For ZnBe3Se3S (R3m), we look for the share of Se replaced by Te that brings the bulk modulus to 65 GPa, allowing a deviation of 1 GPa, and we do so by running PBE calculations in the unnamed code. The only settings at which we can run the calculation are 0, 33.3, 66.7 and 100 %.

We begin at 66.7 %, where the calculation yields 63 GPa. The value is below the target, but from one run alone we cannot tell in which direction to go. A second run at 0 % gives 74 GPa. Because the target sits between the results at 0 % and 66.7 %, we next try 33.3 %, between those settings, and find 68 GPa. The neighbouring settings 33.3 % and 66.7 % give results on either side of the target of 65 GPa, yet neither falls within the tolerance. The closer of the two is 66.7 %, with 63 GPa, and a straight line between the two results would reach the target at about 53 %.